# Picking out a crystal of wanted mean nearest-neighbour distance from crystals that contain silicon

We search 9 crystals that contain silicon for one with a mean nearest-neighbour distance of 1.965 Å, within 0.020 Å, computing candidates one by one with CHGNet 0.3.0 in the chgnet package. Known values of mean atomic mass for all candidates:

| candidate | mean atomic mass (u) |
|---|---|
| Zr2HfCo6Si6 (C2/m) | 58.9 |
| Si2Ge3SnN8 (Pm) | 36.1 |
| Pd4SiGe (P-6m2) | 87.7 |
| Si3GeO8 (R-3) | 23.7 |
| TiCoNiSi6 (I4mm) | 37.1 |
| Si4GeC3 (Cm) | 27.6 |
| Si3Ge5 (Amm2) | 55.9 |
| MnFe2Si (R-3m) | 48.7 |
| RuSi (P2_13) | 64.6 |

For crystals that contain silicon, earlier results mostly pair a higher mean atomic mass with a larger mean nearest-neighbour distance. Candidates are picked with this in mind.

Starting from Si3Ge5, the calculated mean nearest-neighbour distance is 2.426 Å.

Too high. Moving to a lower mean atomic mass, we try Si3GeO8 (23.7 u) and get 1.821 Å.

A straight line through the last two results puts the target at a mean atomic mass of about 31.4 u. Of the candidates left, Si4GeC3 comes nearest with 27.6 u, and it gives 1.957 Å.

With this result, the crystal that was looked for is found after three runs.